For 13 crystals that contain tin, the question is which one has a mean nearest-neighbour distance of 2.90 Å, give or take 0.04 Å. The mean nearest-neighbour distance of each candidate is calculated in turn with MACE-MPA-0+D3(BJ) in MACE. Below, each candidate is shown with its mean atomic mass, which is available in advance.

```
candidate       structure  mean atomic mass (u)
Si2GeSnO8              P3                  31.3
MgZn3Si2Sn2O12         R3                  35.3
HfSi2SnO8           I-4m2                  40.1
SiSn3S8              C2/m                  53.4
Zr2TiSnO8           I-42m                  39.8
CaSn3SeS3          P4/mmm                  71.4
Li4Sn2SO5              Cm                  31.4
SiGeSn2O8            Cmm2                  38.8
Hf2SiSnO8           I-4m2                  52.6
CdSnO3                R32                  55.8
TiSnPb2O6            I4mm                  67.7
SnSeS               P-3m1                  76.6
Si3SnO8              P3m1                  27.6
```

The choice of candidates follows a pattern seen in earlier results for crystals that contain tin: a higher mean atomic mass mostly comes with a larger mean nearest-neighbour distance. For MgZn3Si2Sn2O12, the first candidate, the result is 1.89 Å. With the result too low, CaSn3SeS3 follows, having a higher mean atomic mass of 71.4 u. It gives 2.91 Å. Here the search is complete. This is the crystal that matches 2.90 Å.